NbPb2BiO6 (P4/mmm): setting the mean nearest-neighbour distance through the choice of pressure

To find the pressure at which NbPb2BiO6 (P4/mmm) has a mean nearest-neighbour distance of 2.2074 Å (within 0.0010 Å), I ran a series of r2SCAN calculations in VASP 6.6.1. It should be said that the calculations are restricted to 0, 2, 4 and 6 GPa.

At 0 GPa, the calculation gives 2.2348 Å. Because pressure usually brings the atoms closer together, and the current value is too high, the appropriate next step is 4 GPa. The run there gives 2.2158 Å. Linearly, the target would be reached at about 5.8 GPa. The nearest setting available is 6 GPa, and it yields 2.2071 Å. The result is within the tolerance, which ends the search after three runs.